The aim is to find the pressure for which Si4Ge2SnC3 (R3m) has a lattice parameter c of 43.920 Å, to within 0.030 Å. Calculations with PET-MAD-S 1.6, carried out in UPET, serve this purpose. Calculations can be performed only at the following settings: 0, 2, 4, 6 and 8 GPa.

An initial calculation at 0 GPa yields 44.218 Å. The result so far is too high. The relation that pressure usually shortens the lattice parameters determines the side on which the search continues, and the calculation at 2 GPa yields 44.058 Å. Drawing a straight line through the two most recent runs gives an estimate of about 3.7 GPa. Of the available settings, 4 GPa lies nearest, and the run there gives 43.914 Å. The target is thereby reached within the tolerance, and the search closes after three runs.